Among 9 films that contain zinc, one with an electron affinity of 4.170 eV to within 0.060 eV was sought. Candidates were calculated one at a time with SCAN in VASP. All crystal structures were relaxed beforehand with r2SCAN.

From earlier calculations, the band gap is already known for every candidate. These values are collected below.

| candidate | crystal structure | film | band gap (eV) |
|---|---|---|---|
| MgZnO2(001) | I4_1/amd | 10.6 Å | 1.92 |
| ZnHgTeSe(11-20) | P3m1 | 8.6 Å | 1.28 |
| ZnPbSeS(10-10) | P6_3mc | 10.2 Å | 1.32 |
| ZnO(110) | rock salt | 15.1 Å | 0.50 |
| ZnS(10-10) | wurtzite | 13.1 Å | 2.75 |
| Zn2TeS(11-20) | R3m | 8.1 Å | 2.23 |
| ZnSnAs2(110) | I-42d | 4.1 Å | 1.01 |
| ZnCdO2(11-20) | R3m | 6.9 Å | 1.12 |
| MgZn2Te3(11-20) | P3m1 | 8.7 Å | 2.38 |

Among films that contain zinc, a larger band gap has mostly gone with a smaller electron affinity in earlier results, and the choice of candidates follows this trend.

Calculation starts with ZnSnAs2(110), which gives 4.273 eV.

As the value is above the target, ZnCdO2(11-20) is chosen next for its larger band gap of 1.12 eV, and it gives 4.746 eV.

This step, to ZnCdO2(11-20), took the result away from the target despite the rule of thumb, and the band gap is therefore not all that matters. As the value is above the target, MgZnO2(001) is chosen next for its larger band gap of 1.92 eV, and it gives 2.721 eV.

A straight line through the last two results puts the target at a band gap of about 1.35 eV. Of the remaining candidates, ZnPbSeS(10-10) comes nearest (1.32 eV) and gives 4.130 eV.

Hence this crystal is the one being looked for, and no further candidates need to be examined.